A density of 6.894 g/cm³, within 0.020 g/cm³, was sought for HfTiO4 (Pmmm) by varying the biaxial strain in the (001) plane. All runs were performed with PBEsol in Quantum ESPRESSO 7.5. Results can be obtained at -2, -1, 0, +1 and +2 %, and at no other settings.

Initially, a value of 7.012 g/cm³ was obtained at 0 %. Because stretching a crystal usually lowers its density, a value that is too high indicates on which side the next setting should lie. Accordingly, +2 % was tried, with a result of 6.792 g/cm³.

A linear estimate from the last two runs places the target near +1.1 %. The run was made at +1 %, the closest setting available, and gave 6.901 g/cm³. This lies within the tolerance, and the search was ended after three runs.

The calculations described above are collected in the table that follows, in the order in which they were made.

| strain (%) | density (g/cm³) |
|---|---|
| 0 | 7.012 |
| 2 | 6.792 |
| 1 | 6.901 |